Finding the pressure that gives YSc2InN4 (P4mm) the wanted density

We want to find the pressure at which YSc2InN4 (P4mm) has a density of 5.81 g/cm³, within 0.01 g/cm³. The runs are done with PBE in CP2K. Keep in mind that calculations are available only at 0, 2.5, 5 and 7.5 GPa, so the answer has to be one of these settings.

A first run at 0 GPa gives 5.65 g/cm³.

So far the result is too low. Recall that pressure raises the density. Following that, we try 2.5 GPa next and obtain 5.73 g/cm³.

Fitting a straight line to the last two results suggests 5.0 GPa. Rounding to the nearest available setting, we run 5 GPa and get 5.81 g/cm³.

This is within the tolerance, so the search stops here.